Locating a crystal of a given effective hole mass among crystals of space group Cm

We ask which of 10 crystals of space group Cm has an effective hole mass of 0.297 mₑ, within 0.060 mₑ, and calculate the effective hole mass one candidate at a time with r2SCAN in the unnamed code. The crystal structures stem from an earlier PBEsol relaxation.

The following table collects the minimum direct gap of the candidates, taken from earlier calculations.

```
candidate    minimum direct gap (eV)
LaScTa2O8                      4.265
AlGa5As3P3                     1.547
ZnCd2HgSe4                     0.342
Cd10Se9S                       1.110
Ga5InP6                        1.853
Al2In4Sb3P3                    0.534
Al5In3P8                       1.917
GaInO3                         1.929
Al2In4As3P3                    1.257
Al5In3Sb8                      1.220
```

Earlier work on crystals of space group Cm shows the effective hole mass mostly rising together with the minimum direct gap, so candidates with a larger minimum direct gap are expected to have a larger effective hole mass. For LaScTa2O8, the first candidate, we obtain an effective hole mass of 4.204 mₑ. The result exceeds the target. We therefore pick Cd10Se9S, whose minimum direct gap is smaller at 1.110 eV, and obtain 0.249 mₑ. This crystal is the one the search looks for, so it ends here.